I looked for the share of Ni replaced by Fe at which the lattice parameter c of CoNi (P4/mmm) reaches 3.573 Å, within 0.001 Å, by calculating it with PET-OMat-S in UPET 0.3.1. Only 0, 6.25, 12.5 and 25 % can be used as settings.

At 6.25 %, the first calculation yields 3.577 Å.

Because the result is too high and a single point gives no direction, the next run was at 12.5 %. It yields 3.573 Å. This run, at 12.5 % with 3.573 Å, satisfies the target, and I stopped the search after two runs.